Finding the pressure that gives AgBiO2 (P4mm) a wanted lattice parameter c

I ask at which pressure the lattice parameter c of AgBiO2 (P4mm) reaches 3.60 Å, within 0.01 Å, and answer it with r2SCAN calculations in VASP. Only the settings 0, 1.5, 3, 4.5 and 6 GPa are open to calculation.

The run at 0 GPa comes first and gives 3.77 Å. Because pressure usually shortens the lattice parameters, a value that is too high tells me which side to search. I choose 3 GPa and obtain 3.60 Å. This meets the target of 3.60 Å within the tolerance, so no further run is needed.